## Search over share of O replaced by N for a target lattice parameter c in ZrO2 (CdI2 type)

The question here is at which share of O replaced by N the lattice parameter c of ZrO2 (CdI2 type) reaches 4.580 Å, within 0.003 Å. We answer it with calculations using PBE+D3(BJ) in VASP. Results can be looked up for the settings 0, 5.56, 8.33 and 16.67 %, but not for any intermediate setting.

The first run, at 16.67 %, gives 4.513 Å. The first run was made at an extreme setting, and the result was below the target. Only one side of the range is left to try. With 5.56 % the value is 4.554 Å. The value moved toward the target, though not far enough. A run further on, at 0 %, gives 4.581 Å. Since this is within the tolerance, the search is complete.